### Finding the biaxial strain in the (100) plane that gives Sn2TeSe (P4/mmm) a chosen mean nearest-neighbour distance

We want to find the biaxial strain in the (100) plane at which Sn2TeSe (P4/mmm) has a mean nearest-neighbour distance of 3.1185 Å, give or take 0.0004 Å. To get there we run MACE-MPA-0 calculations in MACE. The list of possible settings is short: 0, +0.75, +1.5 and +2.25 %. Nothing outside that list can be run.

A first run at 0 % gives 3.1135 Å. The result is too low. It helps to recall that stretching a crystal usually moves its atoms apart. Following that, we try +0.75 %, which gives 3.1158 Å. Putting a straight line through the last two results puts the target at roughly +1.63 %. The closest setting is +1.5 %, and there we get 3.1186 Å. Close enough, so no further runs are needed.

Every run mentioned so far appears in the table below, earliest first.

```
strain (%)  mean nearest-neighbour distance (Å)
0                                        3.1135
0.75                                     3.1158
1.5                                      3.1186
```